## Determination of the biaxial strain in the (0001) plane that gives Ge2SbAsTe5 (P3m1) a prescribed in-plane stress

The question considered here is at which biaxial strain in the (0001) plane the in-plane stress of Ge2SbAsTe5 (P3m1) reaches 0.576 GPa, to within 0.080 GPa. It is answered by calculations with rev-vdW-DF2 in VASP. The available settings are restricted to -1, -0.5, +0.5 and +1 %, and no intermediate values can be computed.

The search begins at +1 %, where the value obtained is 0.802 GPa. The value obtained so far is too high. Since more stretching needs more tensile stress, the next run is made at +0.5 %, which gives 0.411 GPa. The target of 0.576 GPa lies between the results for the neighbouring settings +0.5 % and +1 %, but neither result is within the tolerance. The closer of the two is +0.5 %, with 0.411 GPa. A straight line between the two results reaches the target at about +0.71 %.